We sought the pressure at which the lattice parameter a of Cu (fcc) reaches 3.558 Å, within 0.002 Å, using PBEsol calculations in VASP. Runs can be carried out only at 0, 1.5, 3, 4.5 and 6 GPa, with no intermediate settings.

At 0 GPa, the initial run returns 3.568 Å. It is known that pressure usually shortens the lattice parameters. As the value reached so far is too high, the search moves to the side this points to, where 1.5 GPa gives 3.558 Å. Since this is within the tolerance, the search is complete after two runs.